Sought is the one among 8 crystals that contain zirconium whose density equals 4.0 g/cm³ within 0.1 g/cm³. Each candidate is calculated in turn with PBE+D3(BJ) using VASP.

Already available for all candidates is the mean atomic mass, listed here.

\begin{tabular}{lrr}
\hline
candidate & structure & mean atomic mass (u) \\
\hline
ZrHfTe3Se & P3m1 & 121.9 \\
ZrTeSe & P-3m1 & 99.3 \\
ZrTaS4 & P2/m & 66.7 \\
Zr2Br5Cl3 & P1 & 68.8 \\
ZrWSe2S2 & P3m1 & 82.9 \\
ZrHfTeO3 & Pmm2 & 74.2 \\
ZrNCl & Pmmn & 46.9 \\
ZrPtS4 & P2/m & 69.1 \\
\hline
\end{tabular}

Among crystals that contain zirconium, a higher mean atomic mass has mostly gone with a higher density in earlier results, and the search uses this as a guide. Starting with ZrWSe2S2, the calculation gives 6.7 g/cm³. Since the result is too high, the next candidate has a lower mean atomic mass. ZrNCl, with 46.9 u, gives 4.0 g/cm³. The target of 4.0 g/cm³ is met within the tolerance by this crystal, and no further candidates are needed.